Finding the share of Se replaced by Te at which Cd2SeS (P3m1) reaches a given volume per atom

Our task is to locate the share of Se replaced by Te that brings the volume per atom of Cd2SeS (P3m1) to 29.03 Å³, within 0.20 Å³, by means of PBE calculations in Quantum ESPRESSO 7.5. Calculations are available only at the following settings: 0, 33.3, 66.7 and 100 %.

A first calculation at 0 % gives a value of 27.98 Å³. The first run was placed at one end of the range of settings, and its result came out too low. Only settings on one side are left to try, so the search moves to 66.7 %, which gives 29.97 Å³. A straight line through the last two runs reaches the target at about 35 %. The nearest available setting is 33.3 %, which gives 28.94 Å³. The result therefore meets the target within the tolerance. In total, three runs were needed.